How the strain along [11-20] under uniaxial stress sets the uniaxial stress of TiMo3N4 (P-6m2)

Suppose we need the uniaxial stress of TiMo3N4 (P-6m2) to be 7.2 GPa, to within 0.8 GPa. At which strain along [11-20] under uniaxial stress does that happen? Calculations with MACE-MPA-0 in MACE 0.3.16 can tell us. In this tutorial, the only settings we can run are -1.6, -0.8, +0.8 and +1.6 %.

The first calculation, at +0.8 %, gives 3.7 GPa.

So far the value is too low. Since more stretching needs more tensile stress, the next setting should lie on the side this points to, so we try +1.6 %. It gives 7.2 GPa. We are now within the tolerance, which ends the search after two runs.